### A search over the strain along [11-20] under uniaxial stress for a target minimum direct gap of InSe (P6_3/mmc)

For InSe (P6_3/mmc), I determine with r2SCAN+D4 calculations in the unnamed plane-wave code the strain along [11-20] under uniaxial stress at which the minimum direct gap comes to 0.81 eV within 0.01 eV. Only the settings -1, -0.5, 0, +0.5 and +1 % could be computed, so the answer has to be chosen from among them.

At −1 %, the first calculation yields 0.95 eV. My first result, obtained at one limit of the settings, exceeded the target. With only one direction left to explore, I ran 0 % next and obtained 0.88 eV. A straight line through the last two runs reaches the target at about +1.00 %. The nearest available setting is +1 %, which gives 0.81 eV. The result agrees with 0.81 eV within the tolerance, which concluded the search. In total I made three runs.